For AlGaInP3 (Cm), we look for the pressure that brings the lattice parameter b to 3.9339 Å, allowing a tolerance of 0.0030 Å. Each run is a calculation with r2SCAN in GPAW. The calculations are limited to a fixed set of settings, namely 0, 1, 2 and 4 GPa, and no values in between are available.

A first run at 1 GPa yields 3.9499 Å. The value so far is too high. Since pressure usually shortens the lattice parameters, the next setting should lie on the side this indicates, and so we take 4 GPa, which gives 3.9072 Å. A straight line through the last two runs reaches the target at about 2.1 GPa. The nearest available setting is 2 GPa, and it gives 3.9349 Å. With this the target of 3.9339 Å is reached within the tolerance, and the search ends after three runs.